**Control of lattice parameter a in CuI (zinc blende) by pressure**

We seek the pressure for which the calculated lattice parameter a of CuI (zinc blende) equals 5.913 Å within 0.010 Å. All runs use PBE in VASP. Calculations are available only at the following settings: 0, 2, 4 and 8 GPa.

The search starts at 0 GPa. The result there is 6.080 Å. The value so far is too high. Since pressure usually shortens the lattice parameters, the next setting is 2 GPa, which gives 5.988 Å. From a linear estimate based on the last two runs, the target should be reached at roughly 3.6 GPa. The nearest available setting is 4 GPa, so the next run is made there. It gives 5.915 Å. The target is reached within the tolerance after three runs, and the search ends here.